The strain along [11-20] under uniaxial stress needed for a given volume per atom of TiBe3 (R-3m)

For TiBe3 (R-3m), the question is which strain along [11-20] under uniaxial stress gives a volume per atom of 10.071 Å³, with a tolerance of 0.007 Å³. The runs use PBEsol in the unnamed code. Calculations are available only at 0, +0.8, +1.6 and +2.4 %.

At 0 %, the first calculation gives 10.024 Å³.

So far the value is too low. It is known that stretching a crystal usually gives it more volume, and this points to +0.8 % as the next setting. The calculation there gives 10.072 Å³. Since the value is now within the tolerance, no further runs are needed. The search took two runs in all.